Which of 13 crystals that contain hydrogen has a minimum direct gap of 4.7 eV, within 0.2 eV? We calculate the minimum direct gap for one candidate at a time with r2SCAN+D3(BJ) in VASP 6.6.1. All calculations use structures relaxed beforehand with PBE+D3(BJ).

Below, each candidate appears with its known mean atomic mass.

```
candidate,mean atomic mass (u)
GaAgH4O4 (P2/m),24.6
AlHO2 (Pnma),15.0
Na2SnH6O6 (R-3),17.8
AlHO2 (Pmmn),15.0
K5PH2 (P4/mmm),28.6
AlHO2 (Pnnm),15.0
Na5PH2 (P4/mmm),18.5
AlHO2 (Pmn2_1),15.0
KBH8O7 (P-1),10.0
Li5PH2 (P4/mmm),8.5
Rb5PH2 (P4/mmm),57.5
LiBH8O7 (P-1),8.1
CdH2O2 (P-3m1),29.3
```

Among crystals that contain hydrogen, a higher mean atomic mass mostly goes with a smaller minimum direct gap, according to earlier results. The search uses this to choose among the candidates.

The first candidate is K5PH2, with a minimum direct gap of 0.7 eV. Since the value is too low, the next choice is Li5PH2, with a lower mean atomic mass of 8.5 u. The calculation returns 0.9 eV. The result lies below the target. We move to a lower mean atomic mass and take LiBH8O7 (8.1 u), which yields 4.7 eV. That identifies the crystal in question, which ends the search after three runs.